Target: a maximum zone-centre phonon frequency without LO shift of 315 cm⁻¹ ± 1 cm⁻¹ for NaMgAs (P4/nmm). The setting varied is biaxial strain in the (001) plane, and each run is a PBEsol calculation in Quantum ESPRESSO 7.5. The available settings are limited to -2.25, -1.5, -0.75 and 0 %.

Run 1 is at -2.25 % and gives 319 cm⁻¹.

The first run used a setting at one end of the available range, and its value was too high. Only settings on one side therefore remain, and the next is -1.5 %, which gives 315 cm⁻¹.

That lies close enough to 315 cm⁻¹, and the search stops after two runs.